## Finding the pressure at which Sb (R-3m) reaches a given lattice parameter c

We want to find the pressure that brings the lattice parameter c of Sb (R-3m) to 10.976 Å, with a tolerance of 0.010 Å, using PBEsol calculations in VASP. In this exercise the calculations can be carried out only at the settings 0, 0.5, 1 and 2 GPa, so the answer must be chosen from among these values.

The first run, at 2 GPa, gives 10.793 Å. At this stage the value is too low. It is known that pressure usually shortens the lattice parameters, and so the setting 1 GPa should bring the value closer to the target. The run gives 10.905 Å. From a linear estimate through the last two runs, the target should lie near 0.37 GPa. The closest setting on offer is 0.5 GPa, which gives 10.970 Å. The result is within the tolerance of the target, so we stop here, having made three runs.